Finding the share of Li replaced by Na that gives Li (bcc) the wanted volume per atom

To find the share of Li replaced by Na that gives Li (bcc) a volume per atom of 37.521 Å³ (within 0.800 Å³), I ran UPET 0.3.1 with PET-MAD-S 1.6 at several settings. The calculations can only be done at 0, 16.7, 66.7, 83.3 and 100 %, so those are the values to pick from.

I started at 0 %. That gave 21.364 Å³. The first run used a setting at one end of the range, and its value was too low. So only settings on one side are left. Next I tried 16.7 %. It gives 23.981 Å³. Right direction, not far enough. I moved on to 66.7 %, and got 32.554 Å³. Drawing a straight line through the last two points gives about 96 %. The closest I could run was 100 %, which gave 37.634 Å³. So 100 % does it, with 37.634 Å³. In total I needed four runs.